Search over share of Sc replaced by Zr for a chosen mean nearest-neighbour distance of Sc2BC2 (I4/mmm)

The question is at which share of Sc replaced by Zr the mean nearest-neighbour distance of Sc2BC2 (I4/mmm) reaches 1.781 Å, within 0.002 Å. This is answered by calculations with r2SCAN in VASP. It should be kept in mind that calculations are possible at 0, 25, 50, 75 and 100 % and at no other settings.

The first run, at 75 %, gives 1.805 Å. Too high a value is obtained. To find the direction, a further run was made at 25 %, with a result of 1.784 Å. The direction was correct but the step was too short. At 0 %, further along, 1.780 Å is obtained. The result is close enough to the target of 1.781 Å, and three runs were needed in total. Interpolating between the runs, a value of exactly 1.781 Å is estimated at about 6.2 %.